## Exercise: the in-plane stress of Pd (fcc) as a function of the biaxial strain in the (001) plane

For Pd (fcc), we look for the biaxial strain in the (001) plane at which the in-plane stress comes to 1.32 GPa, allowing a deviation of 0.30 GPa. Each run uses MEAM in LAMMPS. Calculations are available only at the following settings: -2, -1, +1 and +2 %.

At -2 %, the first result is -3.53 GPa.
So far the result is too low. We know that more stretching needs more tensile stress. Following that, the next run uses -1 % and yields -1.60 GPa.
Drawing a straight line through the last two points gives an estimate of about +0.5 %. We run the nearest setting, +1 %, and get 1.32 GPa.
Since this result is within the tolerance of the target, no further run is needed.

For reference, all runs from this exercise are collected here in the order they were carried out.

```
strain (%)  in-plane stress (GPa)
-2                          -3.53
-1                          -1.60
1                            1.32
```